The aim here is to find the biaxial strain in the (110) plane at which the strain normal to the plane of NbTl3Se4 (I-43m) reaches -1.06 % within 0.20 %, using PBE calculations in VASP 6.6.1. Runs are available at -2, -1, +1 and +2 % and at no other settings, which means the setting in question can only be one of these.

At -1 %, the first value obtained is 1.14 %. It is known that a crystal that is stretched in a plane usually gets thinner across it. With the current value too high, this pointed the search toward +2 %, and the run there gave -2.37 %. From a straight line through the last two runs, the target should be reached at about +0.9 %. The next run is therefore made at +1 %, the nearest setting available, and gives -1.16 %. This satisfies the tolerance, and the search is complete.